# Finding the biaxial strain in the (100) plane that gives Na4BrCl3 (I4/mmm) a wanted band gap

Using PBEsol+D3(BJ) in GPAW 26.7.0, we look for the biaxial strain in the (100) plane at which the band gap of Na4BrCl3 (I4/mmm) comes to 4.44 eV, with a tolerance of 0.01 eV. Before these calculations, we relax the crystal structures with PBE. Only the settings -0.75, 0, +0.75 and +1.5 % are open to us for calculations.

The first run, at -0.75 %, gives 4.56 eV. I start at one end of the range, and the result is too high. This leaves settings on one side only. With 0 %, the value becomes 4.52 eV. A linear estimate from the last two points puts the target at about +1.50 %. The closest setting available is +1.5 %, and it yields 4.44 eV. This lies within the tolerance of the target, so the search ends after three runs.